Adjusting the mean nearest-neighbour distance of C (diamond) by biaxial strain in the (001) plane

We want to find the biaxial strain in the (001) plane at which the mean nearest-neighbour distance of C (diamond) comes to 1.539 Å, to within 0.002 Å, and use PBE calculations in GPAW for this purpose. It is worth keeping in mind that the runs are limited to a fixed set of settings, namely -2, -1, 0, +1 and +2 %.

The first run, at 0 %, gives 1.547 Å. As stretching a crystal usually moves its atoms apart, and the present value is too high, the search moves towards -1 %. With this setting we obtain 1.538 Å. This result is close enough to the target of 1.539 Å, and the search stops after two runs.